One candidate at a time, r2SCAN calculations in VASP 6.6.1 are used to find which of 9 point defects in crystals that contain silicon reaches a maximum gap near the Fermi level of 0.339 eV, to within 0.080 eV. Earlier calculations give the distance to the site's neighbours of all candidates. They are collected in the following table.

```
candidate  crystal structure                      defect  mean distance to neighbours (Å)
ZnSiO3                   R3m                     8.33% N                            1.811
Si5Ge                 Cmc2_1                       25% P                            2.333
SnSiO4                  P2_1  Bi-doped, cell of 24 atoms                            2.209
Sc2SiGeO7                 Cm                     7.14% N                            1.726
SiC                 wurtzite  Zn-doped, cell of 36 atoms                            2.044
In2SiGeO7                 Cm   P-doped, cell of 33 atoms                            2.191
SiGe2SnO8               C2/m                    4.17% Cl                            2.312
SiGe                wurtzite  Bi-doped, cell of 36 atoms                            2.650
Si                   diamond  Sb-doped, cell of 54 atoms                            2.557
```

Among point defects in crystals that contain silicon, earlier results indicate that a larger distance to the site's neighbours mostly goes with a smaller maximum gap near the Fermi level. The choice of candidates was guided by this.

1. The search begins with Zn-doped SiC, which gives 2.443 eV.
2. Above target, hence a candidate with a larger distance to the site's neighbours: Bi-doped SiGe (distance to the site's neighbours 2.650 Å) gives 0.355 eV.

With this result the search ends, since this crystal is the one being looked for.